At which pressure does the lattice parameter a of K2Zn3TeN2 (P6/mmm) attain 6.173 Å, within a tolerance of 0.002 Å? This question is addressed by LDA calculations in VASP 6.6.1. The available runs are restricted to settings of 0, 0.5, 1 and 1.5 GPa.

An initial calculation at 1.5 GPa yields 6.138 Å. The current value is too low. As pressure usually shortens the lattice parameters, the appropriate next setting is 0.5 GPa, for which the calculation returned 6.161 Å. A linear estimate from the last two runs gives about −0.02 GPa. The nearest setting that can be used is 0 GPa, yielding 6.173 Å. With this result inside the tolerance, the search is complete after three runs in total.